**Candidates among crystals of four elements for a required effective electron mass**

For 10 crystals of four elements, the effective electron mass is computed one by one with PBEsol using VASP 6.6.1, until a value of 0.532 mₑ within 0.030 mₑ is found. Values of the band gap are available for all candidates from earlier calculations. They are set out in the following table.

```json
[
  {"candidate": "Al3BAs2P2", "structure": "Pm", "band gap (eV)": 0.44},
  {"candidate": "Sr2LaNbO6", "structure": "I4/m", "band gap (eV)": 3.10},
  {"candidate": "HfTi2SnO8", "structure": "P2", "band gap (eV)": 3.10},
  {"candidate": "Na3Y2InS6", "structure": "C2/m", "band gap (eV)": 1.86},
  {"candidate": "In4CdP4S", "structure": "R3m", "band gap (eV)": 0.46},
  {"candidate": "Mg2Pb3SeS4", "structure": "Imm2", "band gap (eV)": 0.69},
  {"candidate": "Cs2Pb2Br5Cl", "structure": "Fmm2", "band gap (eV)": 1.69},
  {"candidate": "Cs2ZnPbBr6", "structure": "P4/mmm", "band gap (eV)": 0.75},
  {"candidate": "Y3ScPt4Sb4", "structure": "P-43m", "band gap (eV)": 0.50},
  {"candidate": "Sr2ZrHfO6", "structure": "P4/mmm", "band gap (eV)": 3.42}
]
```

The choice is guided by earlier results for crystals of four elements, in which the effective electron mass is mostly larger where the band gap is larger.

The first crystal calculated is Al3BAs2P2, with an effective electron mass of 0.361 mₑ. As the value lies below the target, Cs2ZnPbBr6 is selected, having a larger band gap of 0.75 eV. It gives 0.348 mₑ. Contrary to the rule of thumb, the result for Cs2ZnPbBr6 moved away from the target. The band gap is therefore not a sufficient guide, and the search is continued. Since the result is too low, a larger band gap is required. The candidate Na3Y2InS6 (1.86 eV) gives 0.547 mₑ. The crystal looked for is thus identified, its result matching the target of 0.532 mₑ.